CdSnO2 (Cm): adjusting the share of Cd replaced by Zn to match a given lattice parameter a

Let us find the share of Cd replaced by Zn at which CdSnO2 (Cm) reaches a lattice parameter a of 14.36 Å, to within 0.04 Å. We try settings one at a time, calculating each with SevenNet at the SevenNet-l3i5+D3(BJ) level. Only the settings 0, 33.3, 66.7 and 100 % are open to us, so we work with these.

Run one is at 100 % and yields 14.06 Å. We began at one end of the range and got a value below the target. The search can only continue in one direction now. Trying 33.3 % gives 14.64 Å.

A straight line through the last two runs reaches the target at about 66 %. The nearest available setting is 66.7 %, and it gives 14.38 Å. That is within the tolerance of the target, so no further runs are needed.